# Adjusting pressure to reach a chosen Poisson's ratio in CdF2 (fluorite)

I wanted to find the pressure at which the Poisson's ratio of CdF2 (fluorite) reaches 0.3819, within 0.0020, using PBEsol calculations in VASP. My runs are restricted to a fixed set of settings, namely 0, 2.5, 5 and 10 GPa.

Starting point: 0 GPa, result 0.3682. I started at the end of the available range and got a value that was too low. That leaves only the settings on one side, and I continued with 5 GPa, which gave 0.3779. The value moved the right way, but not enough. The next run, at 10 GPa, gave 0.3877. This search stops without a setting that meets the tolerance. The target of 0.3819 falls between the results of the adjacent settings 5 GPa and 10 GPa, and neither is close enough. The best available is 5 GPa, which gave 0.3779. A linear estimate between them places the target at about 7.0 GPa.

Below I list the complete set of runs described so far, ordered as they were made.

| pressure (GPa) | Poisson's ratio |
|---|---|
| 0 | 0.3682 |
| 5 | 0.3779 |
| 10 | 0.3877 |